Let's find, for ZnGa4CdO8 (F-43m), the share of Ga replaced by Al at which the band gap is 4.683 eV, allowing 0.070 eV either way. The calculations are done with PBE0@PBE in GPAW. These calculations start from structures relaxed earlier with another method, namely PBEsol. The runs available to us cover 0, 25, 50, 75 and 100 %, and nothing in between.

Our first run is at 0 %, and it returns 4.362 eV. Because the first run used an extreme setting and undershot, every remaining candidate lies on the same side. Next up is 50 %, and it comes out at 4.939 eV.

If the change were linear, the target would be at about 28 %. Nearest to that is 25 %, and the run there gives 4.637 eV. This one meets the target, since 25 % gives 4.637 eV, and we needed three runs to get there.